## A search among crystals of space group P3m1 that contain sulfur for a given formation energy: progress report

The question is which of 14 crystals of space group P3m1 that contain sulfur has a formation energy of -0.549 eV/atom, within 0.030 eV/atom. We calculate the formation energy with PET-OMat-S+D3(BJ) in UPET, one candidate at a time.

Below is the mean atomic mass of each candidate, which is available before any of the new calculations.

| candidate | mean atomic mass (u) |
|---|---|
| K2NaNb3S9 | 45 |
| In2SeS | 85 |
| ZrVSnS6 | 50 |
| In4Se3S | 91 |
| BaBeS2 | 53 |
| ZnCdHgS3 | 79 |
| ZrHfS4 | 66 |
| Ti2Sn2SeS7 | 53 |
| Ga4TeSe2S | 75 |
| HgPbS2 | 118 |
| Al4Te2SeS | 59 |
| Zn3Pb3Te5S | 124 |
| ZnHgSeS | 94 |
| Ga4Te2SeS | 81 |

Among crystals of space group P3m1 that contain sulfur, a higher mean atomic mass has mostly gone together with a higher formation energy in earlier results. That trend helps decide which candidate to try next.

Our first calculation was for BaBeS2. Its formation energy is -1.045 eV/atom.

Since the value is too low, we picked In2SeS, which has a higher mean atomic mass of 85 u. The result is -0.539 eV/atom.

This crystal is the one we were looking for, so the search stops here.